We look for the biaxial strain in the (0001) plane that brings the mean nearest-neighbour distance of Ge3Sn (P3m1) to 2.5196 Å, with a tolerance of 0.0008 Å. The calculations use GFN1-xTB as implemented in tblite. The calculations are limited to a fixed set of settings, namely -0.8, 0, +0.8 and +1.6 %.

A first calculation at 0 % yields 2.5141 Å. It is well established that stretching a crystal usually moves its atoms apart. With the current value too low, the sensible next choice is +1.6 %, and it yields 2.5251 Å. From a linear estimate based on the last two runs, the target lies at about +0.80 %. Running at +0.8 %, the nearest available setting, yields 2.5194 Å. Since this lies within the tolerance, no further runs are needed.

For reference, every run described above is collected in the following table, in the order it was carried out.

```
strain (%)  mean nearest-neighbour distance (Å)
0                                        2.5141
1.6                                      2.5251
0.8                                      2.5194
```